Here the task is to find which biaxial strain in the (0001) plane gives KMgNiIO6 (P312) a volume per atom of 15.991 Å³, within 0.050 Å³, and r2SCAN calculations in VASP do the work. What we have to work with is a fixed set of settings, namely 0, +1.2, +2.4 and +3.6 %.

The first run is at +2.4 %, and it comes out at 15.686 Å³. What we have so far is too low. Physics helps here: stretching a crystal usually gives it more volume. Following that, the next setting is +3.6 %, and it gives 16.024 Å³. So we have hit the target of 15.991 Å³ within the tolerance, and it took two runs in total. Between the runs, an interpolation puts the exact value of 15.991 Å³ at about +3.48 %.